**Which of the crystals that contain gold reaches a given maximum zone-centre phonon frequency without LO shift**

This part of the data set asks which of 12 crystals that contain gold has a maximum zone-centre phonon frequency without LO shift of 98 cm⁻¹, within 20 cm⁻¹. The maximum zone-centre phonon frequency without LO shift is calculated for one candidate at a time with SevenNet-l3i5 in SevenNet.

For every candidate, the mean atomic mass is already known. It is given in the following table.

```
candidate	mean atomic mass (u)
CuAu2Ge3 (P-3m1)	112.56
Au12Pb3Sb (Fmm2)	194.19
Cu9AuSn2 (P3m1)	83.86
In4Au (I4/mmm)	131.25
CoNiAu2Sn4 (C2/m)	123.30
CoAuAs2 (P-3m1)	101.44
Au2BC2 (I4/mmm)	85.75
Au2Se3 (Fdd2)	126.17
LaAuPb (P6_3mc)	181.03
Ag2AuAsO4 (I-42m)	68.95
GaAuO3 (C2/c)	62.94
AlCdAuO4 (R3m)	57.19
```

Among crystals that contain gold, earlier results suggest that the maximum zone-centre phonon frequency without LO shift mostly falls as the mean atomic mass rises. The search uses this to choose the next candidate.

The search begins with Ag2AuAsO4, which gives 692 cm⁻¹.

The last result is too high, so a crystal with a higher mean atomic mass is next: In4Au, whose mean atomic mass is 131.25 u. It gives 92 cm⁻¹.

This crystal fits the search, and no further candidates are needed.